# ZrCu (CsCl type): share of Zr replaced by Pd required for a given volume per atom

The aim was to find the share of Zr replaced by Pd at which the volume per atom of ZrCu (CsCl type) reached 14.46 Å³, within 0.20 Å³. This was determined by calculations with PET-OMat-S in UPET 0.3.1. The available settings were limited to 0, 25, 50, 75 and 100 %, and no runs were made at other values.

A first calculation at 50 % yielded 15.45 Å³. With the result too high and no direction yet known, the next run was placed at 0 %. It gave 17.40 Å³.

The straight line through the two most recent results crossed the target near 75 %. At 75 %, the nearest available setting, the result was 14.35 Å³. With this value inside the tolerance, the search was complete after three runs.